### Finding the biaxial strain in the (001) plane that gives LiBiTeO6 (Imma) a chosen density

The aim is to find the biaxial strain in the (001) plane at which LiBiTeO6 (Imma) has a density of 5.166 g/cm³, to within 0.005 g/cm³. Each trial setting is calculated with r2SCAN using the unnamed plane-wave code. Runs are available at 0, +0.5, +1 and +1.5 % and at no other settings.

We begin at 0 % and obtain 5.260 g/cm³. The value obtained so far is too high. Since stretching a crystal usually lowers its density, the next run uses +1 %, which gives 5.195 g/cm³. A straight line through the last two runs reaches the target at about +1.45 %. The nearest available setting is +1.5 %, which gives 5.164 g/cm³. That is within the tolerance, and the search stops here, after three runs in total.

For reference, the runs are listed below in the order in which they were made.

```
strain (%)	density (g/cm³)
0	5.260
1	5.195
1.5	5.164
```